# Finding the biaxial strain in the (10-10) plane at which Mg2Zn2CdO5 (R3m) reaches a set minimum direct gap

This search looks for the biaxial strain in the (10-10) plane at which the minimum direct gap of Mg2Zn2CdO5 (R3m) equals 0.608 eV within 0.005 eV. Each run is a PBE calculation in VASP. The available settings are 0, +0.75, +1.5 and +2.25 %. I cannot run the calculation at any other value.

The first run, at 0 %, gives 0.639 eV. Because the first run, at the end of the range, gave a value that was too high, I could only move in one direction. I chose +0.75 % and obtained 0.606 eV.

That is within the tolerance, so the search stops here. Between the runs, the value would pass exactly 0.608 eV near +0.705 %.